### Target band gap of WMoS4 (P-6m2) and the corresponding pressure

We require the pressure that brings the band gap of WMoS4 (P-6m2) to 0.487 eV (tolerance 0.020 eV). Runs were made with Quantum ESPRESSO at the TPSS level. The geometries used here are those obtained from an earlier relaxation with PBE+D3(BJ). For this study, calculations are possible at 0, 1.5, 3 and 6 GPa and at no other setting.

A first calculation at 0 GPa yields 0.808 eV.

Because the first setting was at the edge of the range and its value was too high, the remaining settings all lie in one direction. 3 GPa follows and returns 0.616 eV.

Drawing a straight line through the two most recent results puts the target near 5.0 GPa. At 6 GPa, the closest available setting, the result is 0.479 eV.

This is within tolerance of the target, so the search ends after three runs.